Here the task is to find, among 10 crystals that contain germanium, a crystal with a band gap of 2.018 eV, within 0.090 eV. The band gap is calculated in VASP 6.6.1 with revPBE+D3(BJ), candidate by candidate. Before these calculations, the structures were relaxed with PBEsol. The mean atomic mass of each candidate is already known and is listed below.

| candidate | mean atomic mass (u) |
|---|---|
| SiGe2SnO8 (P1) | 35.0 |
| GeSb2Se4 (R-3m) | 90.3 |
| NaLiMgGeO4 (C2/m) | 23.9 |
| NaLiMgGeO4 (Cm) | 23.9 |
| SiGe3O8 (C2) | 31.2 |
| GeO2 (P4_12_12) | 34.9 |
| Si3GeO8 (C2) | 23.7 |
| Ge3N4 (P6_3/m) | 39.1 |
| SiGeO4 (C2) | 27.5 |
| SiGeO4 (C222_1) | 27.5 |

Earlier results for crystals that contain germanium show that those with a higher mean atomic mass mostly have a smaller band gap. This relation guides the choice among the candidates.

For SiGeO4 (C2), the first candidate, the calculated band gap is 4.252 eV. Too high a result calls for a higher mean atomic mass. The choice falls on Ge3N4, whose mean atomic mass is 39.1 u, and it gives 2.039 eV. With 2.039 eV, Ge3N4 meets the target of 2.018 eV. The search took two runs.